Among 12 crystals that contain aluminium, we looked for a crystal with an effective hole mass of 0.729 mₑ, within 0.020 mₑ. Each candidate was calculated separately with AM05 in SIESTA.

Before the search began, we collected the minimum direct gap of each candidate from earlier calculations, as shown in the table.

| candidate | minimum direct gap (eV) |
|---|---|
| AlBN2 (P3m1) | 5.1 |
| AlGa3In4N8 (Pm) | 0.5 |
| Al2In3P5 (I-4m2) | 1.3 |
| Na2AlGaS4 (I-4) | 3.2 |
| AlBP2 (P-4m2) | 0.5 |
| AlGa2As3 (Cm) | 0.7 |
| Al2AsP (Cm) | 1.7 |
| NaAlCd2Te4 (I-42m) | 1.3 |
| AlP (wurtzite) | 2.3 |
| AlIn2As3 (Imm2) | 0.4 |
| AlGa2N3 (Cm) | 2.6 |
| Al5AsP4 (R3m) | 2.3 |

We used a trend seen in earlier results for crystals that contain aluminium: a larger minimum direct gap mostly went with a larger effective hole mass.

The first candidate was AlBN2, whose effective hole mass came out at 0.833 mₑ. With the result too high, we chose Na2AlGaS4, whose minimum direct gap of 3.2 eV was smaller. Its calculation gave 0.733 mₑ. That result matched 0.729 mₑ within the tolerance, so the search stopped after two runs.